To find which of 14 crystals of space group Cmcm reached a bulk modulus of 64.8 GPa, within 8.0 GPa, candidates were calculated singly with PET-OMat-S in UPET 0.3.1.

For each candidate, the volume per atom was known from previous calculations. These values are collected in the following table.

| candidate | volume per atom (Å³) |
|---|---|
| NaPdSi2 | 18.5 |
| ZrTi2N3 | 10.6 |
| Ta3GeN | 14.5 |
| BaCoSeO | 21.7 |
| Li2In | 18.7 |
| NiB | 8.0 |
| NiAgAu2Sn2 | 20.0 |
| ScZr3N | 19.3 |
| FeCo6Pt | 11.7 |
| FePd6Pt | 15.0 |
| NaMgVO4 | 12.4 |
| Fe3GeN | 10.6 |
| MgMn2Se3 | 20.5 |
| Pt3SiGe | 15.9 |

Among crystals of space group Cmcm, a larger volume per atom had mostly gone together with a lower bulk modulus in earlier results. The search made use of this.

First came BaCoSeO, and its bulk modulus turned out to be 47.0 GPa. Since the value was below the target, MgMn2Se3 was tried next, with a smaller volume per atom of 20.5 Å³. The result was 44.4 GPa. The result for MgMn2Se3 moved away from the target, against the rule of thumb, so the volume per atom was not all that counted. The search went on. Since the value was below the target, ScZr3N was tried next, with a smaller volume per atom of 19.3 Å³. The result was 98.8 GPa. Joining the last two results with a straight line suggested a volume per atom near 20.1 Å³. NiAgAu2Sn2, at 20.0 Å³, was the nearest remaining choice and gave 68.2 GPa. The match was close enough to 64.8 GPa, and the search among the crystals ended with this one.